The question addressed here is which of 8 crystals that contain nitrogen reaches an effective hole mass of 0.34 mₑ, allowing a deviation of 0.04 mₑ. Candidates were calculated singly with PBEsol+D3 in GPAW. All calculations start from structures relaxed with PBE. Earlier calculations provide the band gap for every candidate, as given in the following table.

```
candidate,band gap (eV)
Mg2SiGeN4 (Pc),3.16
Si3Ge3N8 (Imm2),2.00
Cu3Ag3N2 (P-4m2),0.50
Zn2SiGeN4 (Pc),2.42
BaZnNF (P4/nmm),1.47
AlIn2N3 (I-4m2),0.36
Mg3ZnSi2Ge2N8 (P1),2.89
Al2Ga2P3N (Cm),0.93
```

For crystals that contain nitrogen, earlier results indicate that the effective hole mass is mostly larger where the band gap is larger. The choice of candidates follows this tendency.

The first candidate is AlIn2N3, whose effective hole mass comes out as 0.15 mₑ. The value lies below the target. Cu3Ag3N2, whose band gap is larger at 0.50 eV, is therefore calculated next and gives 0.25 mₑ. As the result falls short of the target, the search moves to a larger band gap. The next candidate, Al2Ga2P3N (0.93 eV), yields 0.31 mₑ. The result falls within the tolerance, so this crystal is the one that was looked for, and the search ends after three runs.